This section describes how I searched for the share of B replaced by Al at which the Poisson's ratio of BP (zinc blende) equals 0.279 within 0.002, with calculations at the PET-OMAD-S level in UPET. Only 0, 25, 50, 75 and 100 % can be used as settings.

Starting at 25 %, I obtain 0.229.

The value is too low. Since one run alone does not indicate the direction, I tried 0 % next and obtained 0.173.

A straight line through the last two runs reaches the target at about 47 %. The nearest available setting is 50 %, which gives 0.269.

Since the last step did not go far enough, I moved on to 75 % and obtained 0.274.

Drawing a straight line through the two most recent results puts the target at roughly 100 %. The nearest setting I can use is 100 %. It gives 0.279.

That is close enough to the target of 0.279, and no further runs were needed.